Here we ask which of 13 crystals that contain nitrogen comes within 4 GPa of an elastic constant C13 of 141 GPa. Calculations with PET-MAD-S 1.6 in UPET 0.3.1 are run for one candidate after another.

Here are the values of volume per atom for the candidates, known from earlier calculations.

| candidate | volume per atom (Å³) |
|---|---|
| AlIn2Sb2N (I-4m2) | 25.5 |
| Ge2SnN4 (I-42d) | 12.4 |
| AlGa2As2N (P3m1) | 18.4 |
| GaIn2Sb2N (P3m1) | 25.9 |
| ScGaAsN (P3m1) | 18.2 |
| TaNb2V3N6 (P-6) | 10.5 |
| Tl3S3N (R3m) | 24.5 |
| Zr2TiNbN4 (P-6m2) | 11.1 |
| Sc2TaNbN4 (P-6m2) | 10.8 |
| Zr2HfTi2N5 (R-3m) | 11.0 |
| Nb4CN3 (P-3m1) | 10.9 |
| GaIn4As3N2 (R3m) | 21.7 |
| Sc3GaN4 (R-3m) | 10.8 |

Earlier results show that, for crystals that contain nitrogen, the elastic constant C13 is mostly lower where the volume per atom is larger. This is the rule we use to pick candidates.

We begin with AlIn2Sb2N, which gives 52 GPa. The value lies below the target, so we turn to Ge2SnN4, whose volume per atom of 12.4 Å³ is smaller. It comes out at 141 GPa. With that, this crystal meets the target of 141 GPa, and no further candidates need checking.